To find which of 10 crystals that contain aluminium came to an effective electron mass of 0.13 mₑ, within 0.02 mₑ, candidates were calculated singly in SIESTA with PBE.

Values of band gap from earlier calculations were available for all candidates and are given below.

| candidate | band gap (eV) |
|---|---|
| ZnAl2S4 (spinel) | 2.49 |
| YAlInN3 (P2_1) | 1.98 |
| Al2CuAgSe4 (I-4) | 1.08 |
| La2ScAlO6 (I4/m) | 3.53 |
| Zn3AlGaO6 (R3m) | 1.33 |
| Al2In3Sb2P3 (Cm) | 0.36 |
| ScAl2GaO6 (R3) | 4.21 |
| ScAlGaIn3N6 (Cm) | 0.93 |
| AlF3 (R-3c) | 7.45 |
| AlBi3O6 (R3) | 2.19 |

In earlier results for crystals that contain aluminium, those with a larger band gap tended to have a larger effective electron mass. Candidates were chosen with this in mind.

For the first candidate, AlF3, the result was 0.60 mₑ.

Too high. The search moved to a smaller band gap and chose ScAl2GaO6, at 4.21 eV, which gave 0.46 mₑ.

Since the value exceeded the target, the next candidate was ZnAl2S4, with a smaller band gap of 2.49 eV. Its result was 0.41 mₑ.

To bring the value down, Al2CuAgSe4 was calculated next, its band gap being 1.08 eV and thus smaller. The result was 0.13 mₑ.

This was the crystal sought, and the search ended after four runs.